**Determination of the thickness of a film with (11-20) faces at which ZrTiNbN3 (P3m1) attains a prescribed density of states near the Fermi level**

The thickness of a film with (11-20) faces at which the density of states near the Fermi level of ZrTiNbN3 (P3m1) attains 0.490 states/eV per atom, to within 0.009 states/eV per atom, is to be determined. For this purpose, calculations are carried out with r2SCAN using the unnamed plane-wave code. The structures used here had previously been relaxed with PBEsol. The settings open to calculation are restricted to 4.6, 6.2, 7.7 and 9.3 Å.

At 7.7 Å, the first run yields 0.465 states/eV per atom.
This value is too low. Since a single run does not show in which direction to proceed, a second run is made at 9.3 Å. It gives 0.422 states/eV per atom.
Since the last step led away from the target, the direction is reversed and the run is made at 4.6 Å. The result is 0.593 states/eV per atom.
The results at 4.6 Å and 7.7 Å bracket the target. A run is therefore made at 6.2 Å, between them, and yields 0.488 states/eV per atom.
This is within the tolerance, and the search ends.

The following table records all of the runs described above, in chronological order.

```
thickness (Å),DOS within 0.2 eV of the Fermi level (states/eV per atom)
7.7,0.465
9.3,0.422
4.6,0.593
6.2,0.488
```